Which of the crystals that contain nitrogen has the wanted minimum direct gap?

Out of 9 crystals that contain nitrogen, which one has a minimum direct gap of 2.685 eV (within 0.200 eV)? To find out, we calculated the minimum direct gap for the candidates one after the other, using PBEsol+D3(BJ) in GPAW. The structures we used were relaxed beforehand with a different method, PBEsol. Here is the mean atomic mass of each candidate, which is known before the search starts.

```
candidate    structure  mean atomic mass (u)
GaN        zinc blende                 41.87
AlGa5P4N2           Cm                 43.96
AlN        zinc blende                 20.49
NaLiH4N2          Fdd2                  7.75
BN         zinc blende                 12.41
GaInN2             R3m                 53.14
Al3GaB2N6         P31m                 21.36
Ga5InN6             Cm                 45.62
AlGaInN3          Imm2                 42.26
```

Our choice was guided by earlier results for crystals that contain nitrogen, where those with a higher mean atomic mass mostly have a smaller minimum direct gap. For AlN, our first candidate, we get a minimum direct gap of 4.074 eV. The result is too high. Al3GaB2N6, with a mean atomic mass of 21.36 u, is a candidate with a higher mean atomic mass, and it gives 3.884 eV. This is higher than we want, so we went to GaN, whose mean atomic mass of 41.87 u is higher. We get 1.841 eV. So the search stops here. To reach the target of 2.685 eV, the mean atomic mass would need to lie between 21.36 u and 41.87 u, judging from our results and the rule behind the search. None of the untried candidates has a mean atomic mass in that window. The nearest result came from GaN, at 1.841 eV.